**A search over isotropic strain for a target pressure of TaN (rock salt)**

This section searches for the isotropic strain that brings the pressure of TaN (rock salt) to 18.7 GPa, within 5.0 GPa. All runs use PBEsol in the unnamed code. Our runs are limited to the settings -5.01, -2.47, -0.75 and -0.71 %.

At -0.71 %, our first run yields 8.0 GPa. So far the result is too low. We know that compressing the lattice raises the pressure. This points to -0.75 %, which yields 8.5 GPa.

The direction is right but the step is too small. At -2.47 %, further along, the result is 31.6 GPa. The target of 18.7 GPa lies between the results for -2.47 % and -0.75 %, two neighbouring settings, but neither result falls within the tolerance. The closest is -0.75 %, with 8.5 GPa. A straight line between the two results reaches the target at about -1.509 %.

To keep track of the steps, the table below sets out every run in the order in which it happens.

| strain (%) | pressure (GPa) |
|---|---|
| -0.71 | 8.0 |
| -0.75 | 8.5 |
| -2.47 | 31.6 |